A minimum direct gap of 2.58 eV, within 0.08 eV, is to be found among 15 crystals that contain tin. Calculations with PW91 in PySCF 2.15.1 are carried out for one candidate at a time. The crystal structures had been relaxed beforehand with PBEsol. The candidates are listed below together with their mean atomic mass, which is already known.

| candidate | structure | mean atomic mass (u) |
|---|---|---|
| ZrNiSn | half-Heusler | 89.54 |
| Si3SnC4 | P3m1 | 31.38 |
| HfSnPb2O6 | Pmm2 | 80.76 |
| SnSiO4 | Cmmm | 35.13 |
| SnO2 | P4_2/nmc | 50.24 |
| BaAl2SnO6 | R32 | 40.60 |
| GeSnTeSe | R3m | 99.48 |
| Tl2SnPbI6 | P4/mmm | 149.61 |
| Ba2ZrSnO6 | P4/mmm | 58.06 |
| SrTi2SnO6 | P4mm | 39.81 |
| Cs2CdSnBr5Cl | Amm2 | 93.19 |
| ZnCdSn2O6 | R3 | 51.12 |
| Cs2SnPbI6 | P4/mmm | 135.31 |
| SnPbO3 | P4mm | 74.78 |
| TiSnPb2O6 | P4/mmm | 67.70 |

In earlier results for crystals that contain tin, the minimum direct gap mostly falls as the mean atomic mass rises, a higher mean atomic mass going with a smaller minimum direct gap. This trend guides the selection. A value of 1.67 eV results for Cs2CdSnBr5Cl, the first candidate. The value is too low. The next candidate is therefore ZnCdSn2O6, whose mean atomic mass is lower, at 51.12 u, and for which 1.34 eV is obtained. The calculation for ZnCdSn2O6 leads away from the target, contrary to the rule of thumb. Other factors besides the mean atomic mass must be involved, and the search is resumed. A crystal with a lower mean atomic mass is needed because the last value is too low. The choice falls on Si3SnC4 (mean atomic mass 31.38 u), which gives 2.62 eV. With this, the crystal that was sought has been found.